This section describes a search for the shear strain between [110] and [001] that brings the minimum direct gap of BeSe (zinc blende) to 5.390 eV, with a tolerance of 0.020 eV. All runs use G0W0@PBE in VASP. These calculations were performed on structures that had already been relaxed at the PBEsol level. Calculations can be performed only at 0, +1.5, +3 and +4.5 %.

A first calculation at 0 % yields 5.812 eV. With the first run made at a limit of the range and its value too high, settings on only one side are left for consideration. +1.5 % is selected next. The result is 5.720 eV. The last step went in the right direction but not far enough, so the next run is made further on, at +3 %. It gives 5.576 eV. From a linear estimate based on the last two results, the target is expected near +4.9 %. The closest setting that can be used is +4.5 %, where 5.400 eV is obtained. This is within the tolerance around the target of 5.390 eV, and the search is ended after four runs.